The aim was to find the pressure at which the volume per atom of La2YTaO7 (Cmmm) reached 13.9 Å³, within 0.1 Å³. Each run was a PBEsol calculation in VASP. Runs were possible only at 0, 2.5, 5, 7.5 and 10 GPa.

The search began at 0 GPa, which gave 14.4 Å³. The last value was too high. The next setting, 2.5 GPa, was taken from the side indicated by the fact that pressure lowers the volume per atom, and the run gave 14.2 Å³. The step had been in the right direction but too short. A run at 5 GPa, further along, gave 13.9 Å³. This met the target within the tolerance. In all, three runs were made.